### Screening crystals that contain germanium for a target density

Among 14 crystals that contain germanium, one with a density of 4.807 g/cm³, within 0.500 g/cm³, is sought. Calculations with PBE in VASP are run one candidate at a time.

The following table lists the candidates with their mean atomic mass, known beforehand.

| candidate | structure | mean atomic mass (u) |
|---|---|---|
| Si4Ge3Sn | R3m | 56 |
| CaNi2Ge2 | I4/mmm | 61 |
| Si4Ge5Sn | R3m | 59 |
| Ti3Pd3Si2Ge | P-62m | 66 |
| Li5GeP3 | C2/c | 22 |
| ZrGe3O8 | Cm | 36 |
| TiNiSi2Ge2 | F222 | 51 |
| PtWGe | Amm2 | 151 |
| Ir6GePb | P-6m2 | 179 |
| ZnGeSn2O4 | Cm | 55 |
| Ge3Sb4 | Fd-3m | 101 |
| PdSiGe | P4/nmm | 69 |
| CdNi2Ag2Ge | P-6m2 | 86 |
| TiGe2SnO6 | Pmm2 | 41 |

We choose candidates using a trend in earlier results for crystals that contain germanium. In these, the density is mostly higher when the mean atomic mass is higher.

We start with PtWGe, which gives 15.511 g/cm³.

Since the value is too high, we move to a lower mean atomic mass. The candidate is TiNiSi2Ge2 (51 u), which gives 5.849 g/cm³.

Joining the last two results by a straight line points to a mean atomic mass near 40 u. TiGe2SnO6 is nearest among those left, with 41 u, and gives 4.866 g/cm³.

This matches the target of 4.807 g/cm³. The search stops with this crystal.